Here the share of As replaced by P is varied until the volume per atom of Al2SbAs (P3m1) comes to 25.2 Å³, allowing 0.1 Å³ either way. Each run is a PBE calculation in the unnamed plane-wave code. Runs can be set up at 0, 33.3, 66.7 and 100 %, but not at any setting other than these.

A first run at 0 % comes out at 26.7 Å³. At an end of the range, the first value was too high. There is nothing further out to try, so the search steps inward to 33.3 %, where the value is 26.2 Å³. Fitting a straight line to the last two runs gives roughly 100 %. Taking the nearest available setting, 100 %, the result is 25.2 Å³. That counts as a match for the target, and the search is finished after three runs.